Question: what biaxial strain in the (0001) plane gives Mg2AsCl (P3m1) an in-plane stress of 1.36 GPa, within 0.30 GPa? The runs below use PBEsol as implemented in GPAW. Available settings: -2.4, -1.2, +1.2 and +2.4 %. Calculations at other settings are not possible.

At -1.2 %, the result is -1.30 GPa. So far the result is too low. Because more stretching needs more tensile stress, the next run used +2.4 %. It gives 2.30 GPa.

Drawing a straight line through the last two results puts the target near +1.5 %. At +1.2 %, the nearest setting, I obtain 1.20 GPa. The value is close enough to 1.36 GPa, so I end the search after three runs.